The question is which of 14 point defects in crystals that contain aluminium has a substitution energy of -1.683 eV, within 0.200 eV. The substitution energy is calculated with PET-OMat-S+D3(BJ) in UPET, one candidate at a time.

For each candidate, the change in volume per atom had already been calculated. These values are as follows.

\begin{tabular}{lrrr}
\hline
candidate & crystal structure & defect & change in volume (\%) \\
\hline
Al6GaP7 & Cm & Cd-doped, cell of 42 atoms & 1.132 \\
LuAl2BiO6 & R3 & Ge-doped, cell of 40 atoms & -0.724 \\
Al3InO6 & R3 & Mg-doped, cell of 40 atoms & -0.822 \\
Al2GaB3P3N3 & P-62m & Pb-doped, cell of 36 atoms & 1.943 \\
Al2In3As3P2 & R3m & Cd-doped, cell of 30 atoms & -0.041 \\
Sc3AlN4 & R-3m & Ge-doped, cell of 32 atoms & 0.304 \\
AlGa2InO6 & R3 & Ge-doped, cell of 40 atoms & 0.679 \\
AlGaO3 & R3c & Sn-doped, cell of 40 atoms & 1.545 \\
YAl2N3 & P-3m1 & Ti-doped, cell of 24 atoms & 0.697 \\
Al3Ga5Se4S4 & P3m1 & Sb-doped, cell of 48 atoms & 1.719 \\
Al2GaInP4 & Pm & Sn-doped, cell of 32 atoms & -0.224 \\
Al4Se3S & P3m1 & Ge-doped, cell of 32 atoms & -0.400 \\
AlCdAsSe & R3m & Ga-doped, cell of 28 atoms & 0.168 \\
AlGa2InAs4 & R3m & Ru-doped, cell of 48 atoms & -0.359 \\
\hline
\end{tabular}

Among point defects in crystals that contain aluminium, a larger change in volume per atom has in earlier results mostly gone with a higher substitution energy, which served as a guide in choosing the next candidate.

1. The search begins with Sn-doped Al2GaInP4, which gives 0.364 eV.
2. As the value is above the target, Mg-doped Al3InO6 is chosen next for its smaller change in volume per atom of -0.822 %, and it gives -1.748 eV.

This crystal is therefore the one that was sought, and the search ended there.